## Search over pressure for a chosen band gap of BN (P6_3/mmc)

The band gap of BN (P6_3/mmc) was to be brought to 3.93 eV, within 0.02 eV, by choosing the pressure. Each run used r2SCAN+rVV10 in VASP. Runs were possible only at 0, 1.5, 3 and 4.5 GPa.

At 4.5 GPa, the first run gave 3.68 eV. Run 1, at the end of the range, fell short of the target. The search therefore continued on the one remaining side with 3 GPa, which gave 3.80 eV. From a straight line through the last two points, the target lay at about 1.4 GPa. A run at the nearest available setting, 1.5 GPa, returned 3.94 eV. This was within the tolerance, and the search for 3.93 eV ended after three runs.